**Finding the biaxial strain in the (0001) plane at which Sc6InN7 (R-3m) reaches a set mean nearest-neighbour distance**

Aim: find the biaxial strain in the (0001) plane at which the mean nearest-neighbour distance of Sc6InN7 (R-3m) reaches 2.296 Å, within 0.004 Å. Calculations with MACE-MPA-0 in MACE 0.3.16 answer this. The choice of setting is limited to -3, -1.5, 0, +1.5 and +3 %.

First run at 0 %. Result: 2.259 Å. The value is too low. We know that stretching a crystal usually moves its atoms apart. So we move to +1.5 %. The result is 2.278 Å. Drawing a straight line through the last two results points to about +2.9 %. The next run is at +3 %, the nearest possible. It gives 2.297 Å. This matches 2.296 Å within the tolerance. The search stops after three runs.